Question: which of 14 crystals that contain gallium has a band gap of 2.25 eV, within 0.10 eV? Method: r2SCAN in VASP 6.6.1, one candidate per run. The crystal structures had been relaxed with PBEsol before these calculations.

Known values of mean atomic mass for the candidates:

| candidate | structure | mean atomic mass (u) |
|---|---|---|
| Sc2Zn2AlGaO8 | Pm | 32 |
| YAl2GaN4 | P-42m | 34 |
| Ga2In4SbAs2P3 | Cm | 80 |
| TaGaP | P-62m | 94 |
| Ga2Cu | P4/mmm | 68 |
| YAlGa2N4 | P3m1 | 39 |
| GaInSb2 | P3m1 | 107 |
| GaAgTe2 | R-3m | 108 |
| Al2Ga3Bi3O12 | R3 | 54 |
| Al3GaSe6 | R-3 | 62 |
| GaAl3As4 | Amm2 | 56 |
| Ga2In3As2P3 | R3m | 73 |
| YGa4N5 | R-3m | 44 |
| Y2Sc2GaInN6 | C2 | 45 |

Among crystals that contain gallium, those with a higher mean atomic mass mostly have a smaller band gap. The search uses this as a guide.

Ga2In4SbAs2P3 is calculated first. It gives 0.22 eV. This is too low. A crystal with a lower mean atomic mass is next: YAl2GaN4, with 34 u. It gives 2.34 eV. This crystal is the one sought. The search ends.